I searched 14 crystals of space group I4/mmm for a mean nearest-neighbour distance of 2.37 Å, with a tolerance of 0.03 Å, calculating one candidate at a time with PBEsol in the unnamed plane-wave code. Here are the candidates with their known mean atomic mass:

```
candidate    mean atomic mass (u)
Ga2InC2                      55.7
Ta2CuIr                     154.4
ZrCo2Si2                     53.1
W2Mo3                       131.1
TaGa3                        97.5
InNi2Cu                      73.9
Al2TlAgF8                    43.2
SnPb4Se5                    134.2
ScCu2                        57.3
TaNi2                        99.4
TiVGe                        57.1
LiAu8                       175.9
Zr3CN2                       52.3
Na4Li2CdBr8                  57.2
```

Earlier results for crystals of space group I4/mmm suggest that the mean nearest-neighbour distance is mostly larger when the mean atomic mass is higher. That guided my choice.

First I calculated Al2TlAgF8 and got 1.97 Å. That is too low. The next candidate has a higher mean atomic mass. It is TaNi2, at 99.4 u, and it gives 2.57 Å. A straight line through the last two results puts the target at a mean atomic mass of about 80.7 u. Of the candidates left, InNi2Cu comes nearest with 73.9 u, and it gives 2.58 Å. That result for InNi2Cu goes against the trend, so the mean atomic mass alone doesn't decide it. I continued from this point. Since the value is too high, the next choice is Zr3CN2, whose mean atomic mass is lower at 52.3 u. The result is 2.29 Å. A linear estimate from the last two results gives a mean atomic mass of roughly 58.3 u, so I went with ScCu2 (57.3 u), the closest left, and got 2.64 Å. With the value too high, the next candidate is ZrCo2Si2, with a lower mean atomic mass (53.1 u). It yields 2.35 Å. So this is the crystal I was looking for.